**Dependence of the lattice parameter c of Zr2I3Br3 (Pm) on the pressure and search for a target value**

The pressure at which the lattice parameter c of Zr2I3Br3 (Pm) reaches 6.78 Å, within 0.01 Å, is determined from calculations with PET-OMat-S+D3(BJ) in UPET. The settings accessible to the calculations are restricted to 0, 0.5, 1 and 1.5 GPa.

The search is started at 0 GPa, which yields 7.02 Å. Because pressure usually shortens the lattice parameters, and the current value is too high, the search was moved to 0.5 GPa. There, 6.92 Å was obtained.

A linear estimate from the last two runs places the target at about 1.20 GPa. The calculation is therefore performed at 1 GPa, the closest available setting, and yields 6.85 Å. The last two runs define a straight line that meets the target near 1.50 GPa. The closest setting that can be used is 1.5 GPa, which gives 6.78 Å. The target value, 6.78 Å, is thus reached within the tolerance, and the search was stopped.

In the following table, every run described above is reported in the order of execution.

```
pressure (GPa)  c (Å)
0                7.02
0.5              6.92
1                6.85
1.5              6.78
```